We calculate the effective electron mass of 12 crystals of space group P6_3mc that contain oxygen one after the other with r2SCAN in VASP 6.6.1, until a value lies within 0.020 mₑ of 0.401 mₑ. The table below lists the minimum direct gap of every candidate, taken from earlier calculations.

\begin{tabular}{lr}
\hline
candidate & minimum direct gap (eV) \\
\hline
SrPbO3 & 1.82 \\
CdHClO & 3.10 \\
NaTlO & 1.98 \\
Ba3AlPO7 & 3.81 \\
SrSnO3 & 3.01 \\
CaAlBiO & 1.22 \\
Ba3GaPO7 & 3.68 \\
Ba3BPO7 & 3.87 \\
HfSiO4 & 5.38 \\
CuCNO & 1.74 \\
CaHgSO & 1.17 \\
CaAlAsO & 2.96 \\
\hline
\end{tabular}

Earlier results for crystals of space group P6_3mc that contain oxygen show that those with a larger minimum direct gap mostly have a larger effective electron mass. This guides the choice of candidates.

First, Ba3BPO7 is calculated. Its effective electron mass is 0.665 mₑ. To bring the value down, SrPbO3 is chosen for its smaller minimum direct gap of 1.82 eV. It yields 0.409 mₑ. The search therefore ends: this is the crystal sought.